A search over crystals that contain titanium for a chosen formation energy

The task is to find, among 11 crystals that contain titanium, a crystal whose formation energy is -0.959 eV/atom to within 0.080 eV/atom. Each candidate is calculated in turn with r2SCAN, using the unnamed code. For every candidate the volume per atom is known from earlier calculations, and the table below summarises these values.

```
candidate,structure,volume per atom (Å³)
TiNbN2,P4/mmm,10.159
TiAl2BiO6,R32,10.079
Ti2VMoN2,Imm2,11.881
Li2TiF6,P4_2/mnm,10.538
Ti2SeS,P-6m2,15.955
Hf2Ti2NbC5,Imm2,11.338
TiFeCu2Se4,I-42m,21.936
TiTa2CN2,Pm,11.309
HfTiPb2O6,Fm-3m,13.091
Ti3C2,R-3m,12.073
HfTiSiGe,Pmma,16.783
```

Since earlier results for crystals that contain titanium show that those with a larger volume per atom mostly have a higher formation energy, we let the volume per atom guide our choice.

We start with TiTa2CN2, whose formation energy comes out as -1.051 eV/atom. That falls short of the target, so we move to Ti2VMoN2, which has a larger volume per atom of 11.881 Å³. The calculation gives -1.041 eV/atom. Because the value is below the target, we look for a larger volume per atom and take Ti3C2 (12.073 Å³). Its result is -0.903 eV/atom. That makes this crystal the one sought, and no further candidates need to be checked.